Calculations with LDA in Quantum ESPRESSO 7.5 determine at which share of P replaced by As the volume per atom of LiZnP (half-Heusler) reaches 14.757 Å³, to within 0.080 Å³. Calculations are available only at 0, 25, 50, 75 and 100 %.

Starting at 25 %, the value is 15.011 Å³. One run cannot show the direction for a value above the target. A run at 50 % is added and gives 15.428 Å³. The linear estimate from the last two runs is about 10 %. The closest setting available is 0 %, which gives 14.591 Å³. The search ends without a match. The neighbouring settings 0 % and 25 % give results on either side of 14.757 Å³, both outside the tolerance. 0 % comes closest, with 14.591 Å³. Linear interpolation puts the target at about 10 %.

The complete list of runs, in the sequence they were carried out, is given here.

| share replaced (%) | volume per atom (Å³) |
|---|---|
| 25 | 15.011 |
| 50 | 15.428 |
| 0 | 14.591 |